This section determines the share of Ni replaced by Co that brings the density of states near the Fermi level of Al2Ni (P-3m1) to 0.580 states/eV per atom within 0.002 states/eV per atom. The calculations use PBEsol in VASP. The calculations cover only the settings 0, 33.3, 66.7 and 100 %.

We start the search at 100 %, which gives 0.638 states/eV per atom. With the first run at the outermost setting and its value too high, all remaining settings lie on a single side. The calculation therefore continues with 33.3 %, which yields 0.581 states/eV per atom. The value falls within the tolerance, which concludes the search.